Which of the 11 crystals that contain antimony has a transverse speed of sound of 2.510 km/s, within 0.060 km/s? We calculate the transverse speed of sound of one candidate after another with PET-MAD-S 1.6 in UPET 0.3.1. We begin from the volumes per atom obtained in earlier calculations, shown for each candidate in the table that follows.

```
candidate           volume per atom (Å³)
Al3SbPN (P3m1)                      19.2
Zr2GaSb3 (P-4m2)                    22.7
AlSb (zinc blende)                  29.6
Ga6SbPSe4 (C2/m)                    20.2
GaInB2Sb2P2 (P3m1)                  20.4
Al2Ga4SbAs3P2 (Cm)                  22.9
Ga5SbAs3P (Cm)                      23.4
Ba2InSbO6 (P4/mmm)                  14.5
Sb4Te4SeS (Pm)                      32.3
In2BiSbTe4 (C2/m)                   33.2
AlGaInSb3 (Cm)                      31.0
```

For crystals that contain antimony, earlier results indicate that the volume per atom and the transverse speed of sound mostly move in opposite directions, with a larger volume per atom going with a lower transverse speed of sound. We let this guide the search.

For the first candidate, Ba2InSbO6, the calculation gives 3.406 km/s. The value is too high. A larger volume per atom should help, so we take Ga5SbAs3P, whose volume per atom is 23.4 Å³, and obtain 2.795 km/s. Taking the last two results as points on a straight line places the target at a volume per atom near 27.6 Å³. With 29.6 Å³, AlSb is the nearest remaining candidate. It gives 2.514 km/s. We have therefore found the crystal in question and can stop here.